## Search over the strain along the line at right angles to a shortest lattice vector under uniaxial stress for a target film height of Bi3SbSe6 (single layer)

The aim of this part was to find the strain along the line at right angles to a shortest lattice vector under uniaxial stress at which the film height of Bi3SbSe6 (single layer) reached 6.94 Å, within 0.01 Å. To answer this, calculations were run with PBEsol in VASP. The only settings at which runs could be carried out were -1, 0, +1 and +2 %.

I started at 0 %, which gave 6.97 Å. The value was above the target. Since one run could not show the direction, a second run was made at -1 %, which gave 6.99 Å. The last step had gone the wrong way, so the next run was made at +2 %, on the other side. It gave 6.91 Å. From a straight line through the two most recent runs, the target lay at about +0.9 %. The next run was made at +1 %, the nearest available setting, and gave 6.94 Å. As this was close enough to 6.94 Å, the search was finished.